Among 15 crystals that contain oxygen, one with an elastic constant C11 of 167 GPa, within 10 GPa, is sought. Candidates are calculated one at a time with MACE-MPA-0 in MACE 0.3.16. The table lists the formation energy for each candidate, taken from earlier calculations.

```
candidate       structure  formation energy (eV/atom)
ZrSiO4              I-4m2                       -2.95
MgZn4SnO6            P3m1                       -1.66
Na2TeO               P31m                       -1.05
MgCdGeSnO6             R3                       -1.85
Ti2NbO6             P-3m1                       -2.78
MgTiO3                R-3                       -3.12
ScGa3Cu4O8          P-3m1                       -1.71
ZnCu2O3             P-3m1                       -0.80
ZrHf2NbO8           I-42m                       -3.36
Hf2CO                R-3m                       -1.88
Li2TaSbO6              R3                       -2.34
ZnGa2SnO6           P-6m2                       -1.52
Mg4SnO5              R-3m                       -2.39
Mg2GaIn3O8           R-3m                       -2.07
Ti3CuAgP6TeO24         R3                       -2.33
```

Within crystals that contain oxygen, formation energy and elastic constant C11 mostly move in opposite directions in earlier results, with a higher formation energy giving a lower elastic constant C11. This guides which candidate comes next.

1. Calculated first, MgZn4SnO6 gives an elastic constant C11 of 152 GPa.
2. Since the value is too low, ScGa3Cu4O8 follows, with its lower formation energy of -1.71 eV/atom. The result is 174 GPa.

Its result matches the target of 167 GPa within the tolerance, and the search stops after two runs.